**Finding a crystal with a wanted band gap among crystals of space group Pnma**

The aim is to find, among 11 crystals of space group Pnma, a crystal whose band gap is 3.2 eV within 0.3 eV. Each candidate is calculated in turn with r2SCAN+rVV10 in the unnamed code.

Each candidate comes with a known mean atomic mass:

| candidate | mean atomic mass (u) |
|---|---|
| SnClF | 58 |
| BaH2 | 46 |
| BaF2 | 58 |
| SiRh2 | 78 |
| PbTe | 167 |
| PbS | 120 |
| PbF2 | 82 |
| HfO2 | 70 |
| GeRh | 88 |
| CaF2 | 26 |
| HfSi | 103 |

The choice rests on earlier results for crystals of space group Pnma, in which a higher mean atomic mass mostly comes with a smaller band gap.

1. The first calculation, for SiRh2, gives 0.0 eV.
2. Since the value is too low, BaH2 follows, with its lower mean atomic mass of 46 u. The result is 3.3 eV.

That meets the target: BaH2, with 3.3 eV, found in two runs.